Calculations with PBE in CP2K serve to find the strain along [100] under uniaxial stress at which the band gap of RbTiCuN2 (P-4m2) equals 0.793 eV within 0.003 eV. The crystal structures had been relaxed beforehand with r2SCAN. Calculations are available only at -3, -1.5, 0, +1.5 and +3 %.

A first calculation at 0 % gives 0.788 eV. With the value too low and only one run so far, a second run at +3 % is needed. It yields 0.584 eV. The last step led away from the target, and the run at −1.5 %, on the other side, yields 0.795 eV. This is close enough to the target, and three runs suffice. An interpolation between the runs places exactly 0.793 eV at about −1.07 %.